### Searching among crystals that contain indium for a crystal with a chosen density of states near the Fermi level

Which of 8 crystals that contain indium has a density of states near the Fermi level of 0.347 states/eV per atom, to within 0.010 states/eV per atom? The density of states near the Fermi level is calculated for one candidate after another with revPBE in Quantum ESPRESSO. These results rest on structures relaxed earlier with PBEsol.

Below, each candidate is listed with its known mean atomic mass.

| candidate | structure | mean atomic mass (u) |
|---|---|---|
| In2CdSnO6 | P-6m2 | 55.68 |
| LaGaInPd | Cmmm | 107.47 |
| In2CuSnO6 | P-6m2 | 50.79 |
| InSn3 | Fm-3m | 117.74 |
| InAgO3 | R3m | 54.14 |
| InSn | C2/m | 116.76 |
| InSn | NiAs type | 116.76 |
| AlInSbN | Pmm2 | 69.39 |

Guiding the choice is a rule from earlier results for crystals that contain indium: a higher mean atomic mass mostly comes with a higher density of states near the Fermi level.

A first calculation on In2CuSnO6 yields 0.225 states/eV per atom. Too low. Next is AlInSbN, whose mean atomic mass of 69.39 u is higher, with a result of 0.285 states/eV per atom. Since the result is too low, LaGaInPd is chosen next for its higher mean atomic mass of 107.47 u, and it gives 0.675 states/eV per atom. Closest so far is AlInSbN, at 0.285 states/eV per atom. Based on the results and the search rule, the wanted mean atomic mass lies between 69.39 u and 107.47 u, but none of the candidates still untried falls there. The search is therefore closed without a match.